For Hf6NiSb2 (P-62m), which biaxial strain in the (0001) plane gives an in-plane stress of -2.6 GPa, within 0.2 GPa? We answer this with calculations in VASP 6.6.1, using PBEsol. A run may be requested at -1, -0.5, +0.5 and +1 %, but not at any other setting.

At +0.5 %, the starting point, the result is 1.2 GPa. So far the result is too high. Given that more stretching needs more tensile stress, the setting on the side indicated is -0.5 %, and it yields -1.2 GPa.

From the last two runs, a linear estimate places the target near -1.08 %. The run at -1 %, the nearest available, yields -2.5 GPa. The result falls within the tolerance, so no further runs are needed. In all, three runs were made.